Search among crystals of four elements for a given effective electron mass

Among 15 crystals of four elements, a crystal with an effective electron mass of 0.521 mₑ, within 0.020 mₑ, was sought. Candidates were calculated one after another with PBEsol in VASP.

The following table gives the band gap of the candidates, as found in earlier calculations.

```json
[
  {"candidate": "LuScAl2O6", "structure": "Fm-3m", "band gap (eV)": 1.79},
  {"candidate": "Zn2Be3Cd2Se7", "structure": "R3m", "band gap (eV)": 1.15},
  {"candidate": "SiGeP2O", "structure": "P2_1", "band gap (eV)": 0.99},
  {"candidate": "MgZnCo4O8", "structure": "F-43m", "band gap (eV)": 0.63},
  {"candidate": "SiGe2SnO8", "structure": "C2/m", "band gap (eV)": 1.83},
  {"candidate": "Mg3ZnSO3", "structure": "Amm2", "band gap (eV)": 1.12},
  {"candidate": "Zn2Pb2TeSe3", "structure": "Pm", "band gap (eV)": 0.63},
  {"candidate": "Y2AlIn3N6", "structure": "Cm", "band gap (eV)": 0.57},
  {"candidate": "ScAl5In2N8", "structure": "P2/m", "band gap (eV)": 2.13},
  {"candidate": "Zr2HfGeO8", "structure": "P-4m2", "band gap (eV)": 1.11},
  {"candidate": "Al2Ga2InP5", "structure": "R3m", "band gap (eV)": 1.14},
  {"candidate": "CaLaScO4", "structure": "I4mm", "band gap (eV)": 2.35},
  {"candidate": "Ga6SbAsP4", "structure": "Pm", "band gap (eV)": 0.44},
  {"candidate": "CaAgTeF", "structure": "P4/nmm", "band gap (eV)": 1.34},
  {"candidate": "Y2ScInN4", "structure": "P4mm", "band gap (eV)": 0.33}
]
```

The choice of candidates followed earlier results for crystals of four elements, in which a larger band gap mostly came with a larger effective electron mass.

Calculation began with Ga6SbAsP4, whose effective electron mass came out at 0.077 mₑ. A result that low called for a larger band gap. The next candidate, ScAl5In2N8, with a band gap of 2.13 eV, gave 0.499 mₑ. The linear estimate from the last two results pointed to a band gap of about 2.22 eV, and CaLaScO4, whose band gap was 2.35 eV, came closest of the remaining crystals. It gave 0.688 mₑ. The search ended without a match. From the results so far and the rule that guided the search, the wanted crystal was expected to have a band gap between 2.13 eV and 2.35 eV, but none of the untried candidates fell in that range. The closest result was that of ScAl5In2N8, at 0.499 mₑ.